**Finding the pressure that sets the density of MgO (rock salt)**

At what pressure does the density of MgO (rock salt) reach 3.531 g/cm³, to within 0.005 g/cm³? We answer this with calculations using PBE in VASP. Only the settings 0, 1.5, 3 and 4.5 GPa can be computed. Intermediate values are not available.

At 0 GPa the calculation gives 3.500 g/cm³. As the current value is too low and pressure raises the density, the search moves to 3 GPa. This gives 3.567 g/cm³. The straight line through the last pair of points crosses the target at about 1.4 GPa, so the next run is at 1.5 GPa, the nearest setting. It yields 3.534 g/cm³. That result is close enough to the target of 3.531 g/cm³, and the search ends after three runs.

Below, the runs just described are set out in the order in which they were carried out.

```
pressure (GPa)  density (g/cm³)
0                         3.500
3                         3.567
1.5                       3.534
```